# ZrHfSi2O8 (I-4m2) and the pressure needed for a target lattice parameter c

At which pressure does the lattice parameter c of ZrHfSi2O8 (I-4m2) reach 6.0026 Å, within 0.0040 Å? Calculations with MACE-MPA-0 in MACE answer this. Each candidate setting must come from this list: 0, 3, 6 and 12 GPa.

A first calculation at 0 GPa yields 6.0231 Å.

The value so far is too high. Since pressure usually shortens the lattice parameters, the next run moves to 3 GPa, which gives 6.0053 Å.

That meets the target of 6.0026 Å within the tolerance, so no further runs are needed.